I search for the strain along [110] under uniaxial stress that gives GaAs (zinc blende) a minimum optical phonon frequency of 256.3 cm⁻¹, within 0.4 cm⁻¹. The runs use PET-OMAD-S in UPET. Keep in mind that the setup allows -2.4, -1.2, +1.2 and +2.4 % and nothing else.

At −2.4 %, the first run comes out at 257.3 cm⁻¹.
The first run was made at an extreme of the available settings, and the value obtained was too high. Only the settings on one side therefore remain, and −1.2 % is taken next. It gives 256.4 cm⁻¹.
It falls within the tolerance, which ends the search after two runs.